## Setting biaxial strain in the (0001) plane to reach a chosen volume per atom in Na2TaNbO6 (R3)

For Na2TaNbO6 (R3), the question is which biaxial strain in the (0001) plane yields a volume per atom of 12.502 Å³, within 0.050 Å³. The answer is sought through PBE calculations performed with the unnamed code. The runs were restricted to -3, -1.5, 0, +1.5 and +3 %, and no other settings can be evaluated.

The search begins at +3 %, which gives 12.807 Å³.

At this stage the result is too high. It is known that stretching a crystal usually gives it more volume. The search therefore moves to +1.5 %, where the value is 12.530 Å³.

With this result inside the tolerance, the search stops.